The question is which of 10 films with (010) faces has a band gap of 2.44 eV, within 0.10 eV. We calculate the band gap with PBEsol in VASP 6.6.1, one candidate at a time. The table below lists the mean nearest-neighbour distance of each candidate, taken from earlier calculations.

```
candidate       crystal structure    film  mean nearest-neighbour distance (Å)
Ta2W3Mo(010)                 Cmm2   6.8 Å                                 2.70
HfO2(010)                P2_12_12  10.3 Å                                 2.00
Al2Se3(010)                    Cc   6.7 Å                                 2.39
LaLuY2O6(010)                  Cm   5.5 Å                                 2.15
AlGa2N3(010)                 Imm2  14.2 Å                                 1.89
MgZn3SeS3(010)                 Cm   3.9 Å                                 2.28
W6C5(010)                    C2/m  13.7 Å                                 2.12
W3Mo2(010)                   Fmmm   4.5 Å                                 2.57
TiSiGe(010)                  Fdd2   4.3 Å                                 2.48
HfPtSi2(010)               Pmc2_1  13.6 Å                                 2.53
```

A useful guide comes from earlier results for films with (010) faces: where the mean nearest-neighbour distance is larger, the band gap is mostly smaller.

The first candidate is TiSiGe(010), and its band gap comes out as 0.00 eV. The target lies higher, so we went to a crystal with a smaller mean nearest-neighbour distance: HfO2(010), at 2.00 Å, which gives 2.51 eV. The result lies close enough to 2.44 eV, which makes this crystal the one we wanted. The search ended after two runs.